To find where the minimum direct gap of LiZnSb (P6_3mc) comes to 0.544 eV, within 0.010 eV, we vary the strain along [010] under uniaxial stress and calculate each setting with LDA in VASP. Each candidate setting must come from this list: -2.4, -1.2, 0, +1.2 and +2.4 %.

A first calculation at 0 % yields 0.436 eV. That is too low, and one run does not show which way to go, so we try +1.2 %. It gives 0.354 eV. A linear estimate places the target around -1.6 %. We take the nearest setting, -1.2 %, and obtain 0.514 eV. We continue in the same direction to -2.4 % and obtain 0.538 eV. That meets the target of 0.544 eV within the tolerance, so no further runs are needed.